This exercise finds the pressure giving Ti4Si3Ge (P2/m) a lattice parameter b of 3.586 Å, within 0.004 Å. All runs are PBEsol calculations in VASP 6.6.1. Only the settings 0, 5, 10 and 15 GPa are available for runs.

At 0 GPa, the first calculation yields 3.613 Å. It is known that pressure usually shortens the lattice parameters. The value so far is too high, so the next run uses 5 GPa, with a result of 3.586 Å. This falls within the tolerance. The search is complete after two runs.